### Finding the pressure that gives BaSnO3 (cubic perovskite) a set Young's modulus

The Young's modulus of BaSnO3 (cubic perovskite) depends on the pressure. We look for the setting that gives 328 GPa, within 4 GPa. Each run uses PBEsol in Quantum ESPRESSO. We restrict the search to the settings we can compute, which are 0, 5, 10 and 20 GPa.

The first run, at 0 GPa, gives 240 GPa. With the first run placed at the extreme end of the range and its result too low, the search could only move in one direction. 5 GPa was therefore tried next, giving 265 GPa. Fit a straight line to the last two points. It predicts the target at about 17.6 GPa. At 20 GPa, the nearest setting, we obtain 328 GPa. This meets the target of 328 GPa. The search ends.